The question is at which share of Si replaced by In the density of states near the Fermi level of CoPtSi2 (Pmc2_1) reaches 0.32 states/eV per atom. A tolerance of 0.03 states/eV per atom is allowed. Calculations with r2SCAN in the unnamed code answer it. The available settings are 0, 6.25, 12.5 and 25 %. No others can be used.

The first run is at 12.5 %. It gives 0.26 states/eV per atom.

The result falls short of the target. We need a second point to see the trend. At 25 %, the value is 0.41 states/eV per atom.

No available setting meets the target of 0.32 states/eV per atom. It falls between the results for 12.5 % and 25 %. These two settings are neighbours. Neither is close enough. The nearer one is 12.5 % at 0.26 states/eV per atom. Linear interpolation puts the target near 17.5 %.